# Finding the strain along [11-20] under uniaxial stress that gives BP (wurtzite) a chosen volume per atom

The question here is which strain along [11-20] under uniaxial stress brings the volume per atom of BP (wurtzite) to 11.86 Å³, with a tolerance of 0.03 Å³. The runs were done with GFN1-xTB in tblite. We can run the calculations at -3, -1.5, 0, +1.5 and +3 %, and at no other settings.

Starting at 0 %, we get 11.98 Å³. The value so far is too high. Since stretching a crystal usually gives it more volume, the next run uses -1.5 %, which gives 11.85 Å³. This is within the tolerance, so the search ends here. If we interpolate between the runs, 11.86 Å³ itself corresponds to about -1.38 %.